For MgSnO2 (P2_1/m), we look for the strain along [010] under uniaxial stress that brings the volume per atom to 15.242 Å³, within 0.008 Å³. Each run uses revPBE+D3(BJ) in VASP 6.6.1. Here the calculations cover -1, -0.5, 0, +0.5 and +1 % and no other settings.

At 0 %, our first calculation gives 15.321 Å³.

Right now we are too high. Here the physics helps: stretching a crystal usually gives it more volume. That points us to -1 %, which gives 15.241 Å³.

We are within the tolerance now, so we can stop. In total it takes two runs.